I looked among 10 crystals that contain niobium for a density of states near the Fermi level of 0.99 states/eV per atom, within 0.03 states/eV per atom. The density of states near the Fermi level was calculated for one candidate after another, with PBEsol in Quantum ESPRESSO 7.5. The table below lists the volume per atom of each candidate, taken from earlier calculations.

```
candidate,volume per atom (Å³)
Ta2NbC3 (Immm),10.97
Nb3W (P4/mmm),16.90
Hf2NbCN2 (I4mm),11.35
Ta4NbN5 (Amm2),10.63
HfTa2NbC4 (I4/mmm),11.23
Ta4Nb2N3 (C2/m),13.12
HfNb3CN3 (Pm-3m),10.83
Nb3Zn (Pmm2),16.80
TiNbAl6 (P4/mmm),15.58
NbNiSi2Ge2 (C2),14.55
```

Among crystals that contain niobium, earlier results show that those with a larger volume per atom mostly have a higher density of states near the Fermi level. I used this to guide the choice.

I started with HfTa2NbC4, which gives 0.29 states/eV per atom.

Too low, so I looked for a larger volume per atom and took Nb3Zn (16.80 Å³). The result is 0.98 states/eV per atom.

This is the crystal sought, with a value that matches 0.99 states/eV per atom within the tolerance.